**Data on MoSiGe (Cmcm): lattice parameter b versus share of Mo replaced by W**

The aim here is to find the share of Mo replaced by W at which the lattice parameter b of MoSiGe (Cmcm) reaches 8.114 Å within 0.001 Å, using MACE-MPA-0 calculations in MACE. Runs are available at 0, 8.33, 12.5 and 25 % and at no other settings, which means the setting in question can only be one of these.

The search begins at 12.5 %, where the result is 8.105 Å. Being too low, this value calls for a second run to settle the direction, made at 25 % and giving 8.096 Å. That step led in the wrong direction, and a run on the opposite side, at 8.33 %, yields 8.109 Å. Drawing a straight line through the two most recent points puts the target at roughly 1.9 %, and the run at 0 %, the nearest available setting, yields 8.115 Å. Since the value is within the tolerance, the search ends at this run, having used four runs in total.